At which biaxial strain in the (0001) plane does the volume per atom of IrRu (P-3m1) reach 13.749 Å³, within 0.030 Å³? Calculations with r2SCAN in VASP 6.6.1 are used to find it. The choice of setting is restricted to -3, -2, -1 and 0 %.

Starting at 0 % gives 13.938 Å³.

The current value is too high. Since stretching a crystal usually gives it more volume, the next run uses -1 %, which gives 13.755 Å³.

This matches the target within tolerance. Two runs in total.